Screening crystals of space group Fm-3m for a target shear modulus

Which of 10 crystals of space group Fm-3m has a shear modulus of 15.0 GPa, within 3.0 GPa? We calculate the shear modulus with PBE in VASP 6.6.1, one candidate at a time. The following table shows the volume per atom for all candidates, known from earlier calculations.

<table>
<tr><th>candidate</th><th>volume per atom (Å³)</th></tr>
<tr><td>Li6CdCl8</td><td>19.1</td></tr>
<tr><td>ZrNiF6</td><td>16.4</td></tr>
<tr><td>ZrVF6</td><td>17.2</td></tr>
<tr><td>Mg7V</td><td>21.6</td></tr>
<tr><td>Li3P</td><td>13.0</td></tr>
<tr><td>Rb2HfCl6</td><td>31.4</td></tr>
<tr><td>Sr2ZrTiO6</td><td>13.3</td></tr>
<tr><td>KLaSn2O6</td><td>13.8</td></tr>
<tr><td>ZrZn3</td><td>16.5</td></tr>
<tr><td>Cs2MoCl6</td><td>32.9</td></tr>
</table>

Earlier results tell us something useful here: among crystals of space group Fm-3m, the shear modulus is mostly lower when the volume per atom is larger. The choice of candidates follows this trend. For KLaSn2O6, our first candidate, the calculation gives 85.4 GPa. The value is too high, so we choose Rb2HfCl6, which has a larger volume per atom of 31.4 Å³. The calculation gives 5.1 GPa. Too low. Next is Mg7V, whose volume per atom is smaller, at 21.6 Å³. Its result is 14.8 GPa. That meets the target of 15.0 GPa within the tolerance, so this is the crystal we wanted.